This part looks for the share of Cd replaced by Mg that gives CdO (zinc blende) a volume per atom of 16.58 Å³, within 0.20 Å³. All runs use MACE-MPA-0+D3(BJ) in MACE 0.3.16. Calculations are only available at the following settings: 0, 25, 50, 75 and 100 %.

At 25 %, the first run gives 15.29 Å³. Too low so far. Since one run gives no direction, we add a run at 0 % and get 16.68 Å³. With that, the result is within the tolerance and the search is done. For reference, interpolation between the runs gives about 1.8 % for exactly 16.58 Å³.